The question is which strain along [001] under uniaxial stress brings the minimum direct gap of SnS2 (Fd-3m) to 1.52 eV, within 0.01 eV. Calculations with r2SCAN in the unnamed code answer it. The available settings are limited to -3.6, -2.4, -1.2 and 0 %.

First run, at 0 %: 1.61 eV. Run one sat at the edge of the available settings and came out too high. With one side left to search, -2.4 % is next. Result: 1.44 eV.

The last two runs, joined by a straight line, put the target near -1.3 %. The run at -1.2 %, the closest setting available, gives 1.52 eV. The target is 1.52 eV, and this result is within tolerance. The search ends after three runs.